**Lattice parameter a of Cd4SiSnO8 (P2/m) as a function of pressure**

For Cd4SiSnO8 (P2/m), which pressure gives a lattice parameter a of 5.4922 Å, within 0.0020 Å? Each run is a PBEsol calculation in VASP. The set of possible settings is fixed. It consists of 0, 1.5, 3, 4.5 and 6 GPa.

The first run is at 3 GPa. It gives 5.5108 Å. Because pressure usually shortens the lattice parameters and the current value is too high, the next setting to try is 4.5 GPa. This yields 5.5009 Å. Draw a straight line through the last two results. It meets the target at roughly 5.8 GPa. Next run: 6 GPa, giving 5.4918 Å. That meets the tolerance, and the search stops after three runs.